The question is which biaxial strain in the (100) plane brings the density of Ni3Ru7 (Amm2) to 11.437 g/cm³, within 0.030 g/cm³. Calculations with r2SCAN in VASP 6.6.1 answer it. The available settings are -1.6, -0.8, 0, +0.8 and +1.6 %. No others can be run.

First setting: 0 %. Result: 11.556 g/cm³. The value so far is too high. It is known that stretching a crystal usually lowers its density. This points to +0.8 %. The run there gave 11.428 g/cm³.

This is close enough to 11.437 g/cm³. The search is complete. Between the runs, the value 11.437 g/cm³ would fall at roughly +0.744 %.